## Looking through crystals of space group R-3m that contain fluorine for a given longitudinal speed of sound

Which of these 8 crystals of space group R-3m that contain fluorine has a longitudinal speed of sound of 3.9 km/s, within 0.1 km/s? The longitudinal speed of sound is calculated for one candidate at a time with SevenNet-0 in SevenNet 0.13.0.

The mean atomic mass of every candidate is already known and listed below.

| candidate | mean atomic mass (u) |
|---|---|
| LiScF4 | 21 |
| BaPbF6 | 57 |
| ScAgF4 | 38 |
| CdSnF4 | 51 |
| NaScF4 | 24 |
| LiTlF4 | 48 |
| NaYF4 | 31 |
| AgHF2 | 37 |

For crystals of space group R-3m that contain fluorine, the mean atomic mass and the longitudinal speed of sound have mostly moved in opposite directions in earlier results. So we pick candidates with that in mind.

The first candidate is NaScF4. Its longitudinal speed of sound comes out at 5.6 km/s. That is above the target. A crystal with a higher mean atomic mass should help, so LiTlF4 (48 u) is next, giving 3.5 km/s. The result is too low. We move to ScAgF4, whose mean atomic mass is lower at 38 u, and get 4.4 km/s. The search stops here without a match. Going by the results so far and the rule behind the search, the crystal we want should have a mean atomic mass between 38 u and 48 u, but none of the untried candidates falls in that range. The closest result was for LiTlF4, at 3.5 km/s.